The question addressed is which biaxial strain in the (001) plane gives WO3 (P2_1/c) a minimum direct gap of 2.876 eV to within 0.007 eV. The answer comes from a series of HSE06@PBE calculations in GPAW 26.7.0. The geometries entering the workflow had already been relaxed using PBEsol, not the method of the property calculations. No runs can be made between the listed settings, which are -1, 0, +1 and +2 %.

Starting at 0 %, the workflow obtains 2.963 eV. The value lies above the target. Since one run alone does not reveal the direction, a second run is made at −1 %, which gives 3.013 eV. The linear estimate from the last two runs is about +1.7 %. Taking the nearest available setting, +2 %, the calculation gives 2.873 eV. With this, the target of 2.876 eV is met within the tolerance, and no further runs are needed.